Which of 11 crystals that contain sulfur has a minimum direct gap of 1.23 eV, within 0.09 eV? The minimum direct gap is calculated with HSE06@PBE in GPAW, one candidate at a time. Structure relaxation was done separately, with PBE, ahead of the calculations reported here.

For every candidate, the mean atomic mass is known in advance, as the table shows.

| candidate | mean atomic mass (u) |
|---|---|
| CsLiSO (P3m1) | 47.0 |
| GeSnTeS (R3m) | 87.8 |
| Na2H2SO (Pm) | 16.0 |
| LiInS2 (R3m) | 46.5 |
| Na2SO (P31m) | 23.5 |
| Sb2Te2S (C2/m) | 106.2 |
| Na2Bi2SeS3 (Imm2) | 79.9 |
| AgHgAsS3 (Cc) | 79.9 |
| Zn6Te2SeS3 (P3m1) | 68.6 |
| ZnCd3Se2S2 (Cm) | 78.1 |
| AlInS3 (R3c) | 47.6 |

The choice is guided by a trend seen earlier for crystals that contain sulfur: those with a higher mean atomic mass tend to have a smaller minimum direct gap.

For the first candidate, AlInS3, the calculated minimum direct gap is 2.43 eV. That is too high, so a crystal with a higher mean atomic mass is next: ZnCd3Se2S2, whose mean atomic mass is 78.1 u. It gives 1.58 eV. By a straight line through the two latest points, the target corresponds to a mean atomic mass of about 90.7 u. We pick GeSnTeS, at 87.8 u, and get 0.68 eV. Too low, so the next pick has a lower mean atomic mass. That is Na2Bi2SeS3, at 79.9 u, and it comes out at 1.24 eV. This is the crystal we were looking for, found after four runs.